Locating a target minimum direct gap among crystals of space group Cm

Which of the 13 crystals of space group Cm reaches a minimum direct gap of 1.655 eV, within 0.100 eV? To answer this, PBE0@PBE calculations in GPAW 26.7.0 are run for one candidate at a time. Relaxation of the crystal structures had been done beforehand with PBE.

For every candidate, the known mean atomic mass is given in the following table.

\begin{tabular}{lr}
\hline
candidate & mean atomic mass (u) \\
\hline
Al3InN4 & 31.47 \\
Ga2B3As2N3 & 36.37 \\
GaInO3 & 46.51 \\
AlGa2N3 & 34.74 \\
Ga3AlN4 & 36.52 \\
Al2Ga2InAs5 & 68.28 \\
MgCd4Se2S3 & 72.81 \\
Al5GaInAs7 & 60.28 \\
MgZnO2 & 30.42 \\
Si3Ge2C5 & 28.96 \\
YAl3N4 & 28.23 \\
Ta2O5 & 63.13 \\
Al5GaN6 & 24.06 \\
\hline
\end{tabular}

For crystals of space group Cm, earlier results point to a link: a higher mean atomic mass usually comes with a smaller minimum direct gap. The search uses this as a guide.

A first calculation, for GaInO3, yields a minimum direct gap of 3.325 eV. With the result too high, Al2Ga2InAs5 is chosen for its higher mean atomic mass of 68.28 u. It yields 1.807 eV. Linear estimation from the last two results suggests a mean atomic mass of about 70.46 u. With 72.81 u, MgCd4Se2S3 is the nearest candidate left. It yields 1.589 eV. Thus the crystal being looked for is found after three runs.